Here the search runs over 8 crystals that contain selenium, seeking a band gap of 0.577 eV within 0.070 eV. We compute one candidate at a time, with WC in Elk. The crystal structures had been relaxed beforehand with a different method, PBEsol. The mean atomic mass is already known for every candidate and is listed below.

```
candidate        structure  mean atomic mass (u)
CdHgSeS               Pmm2                 106.0
MgCdSe2              P-4m2                  73.7
Zn2Cd2Te2SeS          P3m1                  90.2
Gd2SeO2              P-3m1                  85.1
TaCu3Se2S2            Cmm2                  74.2
Zn2TeSe              P-4m2                  84.3
Na2Se         antifluorite                  41.7
ZnHgSe2               P3m1                 106.0
```

We choose with a rule drawn from earlier results for crystals that contain selenium: a higher mean atomic mass mostly means a smaller band gap.

The search begins with ZnHgSe2, which gives 0.000 eV.

That is too low, so next we take a crystal with a lower mean atomic mass: Zn2Cd2Te2SeS, whose mean atomic mass is 90.2 u. It gives 0.593 eV.

So this crystal is the answer, matching 0.577 eV closely enough.